We set out to find which of 11 crystals that contain indium has a Young's modulus of 184.44 GPa, within 5.00 GPa, calculating the Young's modulus with MACE-MPA-0 in MACE for one candidate at a time. As a starting point, the formation energy of each candidate, obtained in earlier calculations, is given in the table below.

| candidate | formation energy (eV/atom) |
|---|---|
| Al3Ga2InAs6 (P31m) | -0.392 |
| Ga2In2GeO8 (C2/m) | -1.848 |
| YGa2InO6 (P-3m1) | -2.360 |
| ScAl4InN6 (Cm) | -1.190 |
| LiInO2 (P-6m2) | -1.797 |
| AlGa3InAs5 (C2) | -0.342 |
| In3Ir2 (P-3m1) | -0.152 |
| Al2In2Sb2PN (P3m1) | -0.121 |
| In3CoCu (P3m1) | 0.014 |
| In3CoNi2 (Cmmm) | -0.079 |
| In5As4P (Cm) | -0.245 |

Among crystals that contain indium, a higher formation energy has generally gone together with a lower Young's modulus in earlier results, so the search was steered accordingly.

For Ga2In2GeO8, the first candidate, the Young's modulus turned out to be 146.36 GPa. Since the value lay below the target, the next candidate was YGa2InO6, which has a lower formation energy of -2.360 eV/atom, and its calculation returned 181.74 GPa. The calculation for YGa2InO6 gave 181.74 GPa, which satisfies the target of 184.44 GPa. In total the search took two runs.